PBEsol calculations in VASP are used to find the biaxial strain in the (100) plane at which LuScSi2O7 (C2) has a minimum direct gap of 4.68 eV, to within 0.02 eV. Only the settings 0, +1.2, +2.4 and +3.6 % are open for runs.

Initial setting 0 % gives 4.84 eV. First run at an extreme setting: the value is too high. All remaining settings lie on one side of it. Next is +2.4 %, with a result of 4.67 eV. This meets the target within the tolerance, and no further runs are needed.